Calculations with PBE in the unnamed code are used to find the biaxial strain in the (001) plane at which Zn5HgSe2S4 (Cm) has a density of 4.99 g/cm³. A deviation of up to 0.01 g/cm³ is accepted. A run can be set up at 0, +0.5, +1 and +1.5 %, but not at any other setting.

The search starts at 0 %. The result is 5.06 g/cm³.

So far the result is too high. It is known that stretching a crystal usually lowers its density. This points to +1 % as the next setting, which gives 4.99 g/cm³. This is within the tolerance. The search is complete.